Using VASP 6.6.1 with PBEsol, we search for the biaxial strain in the (111) plane that brings the maximum zone-centre phonon frequency without LO shift of Mg3NF3 (Pm-3m) to 604 cm⁻¹ within 2 cm⁻¹. Calculations are available only at -1.2, 0, +1.2 and +2.4 %.

A first calculation at 0 % yields 586 cm⁻¹. This is too low, and one run does not show the direction, so a second run follows at −1.2 %. It gives 604 cm⁻¹. This meets the target of 604 cm⁻¹ within tolerance, ending the search after two runs.